NbWO4 (Cmmm): the biaxial strain in the (100) plane required for a specified density

Calculations with PET-MAD-S 1.6 in UPET were used to establish the biaxial strain in the (100) plane at which NbWO4 (Cmmm) attained a density of 8.41 g/cm³, with a tolerance of 0.02 g/cm³. The grid of settings comprised -2.4, -1.6, -0.8 and 0 % only.

Starting at -2.4 %, we obtained 8.65 g/cm³. The value obtained so far was too high. Since stretching a crystal usually lowers its density, the next run used -0.8 %, which gave 8.41 g/cm³. This lay close enough to the target of 8.41 g/cm³, and the search stopped after two runs.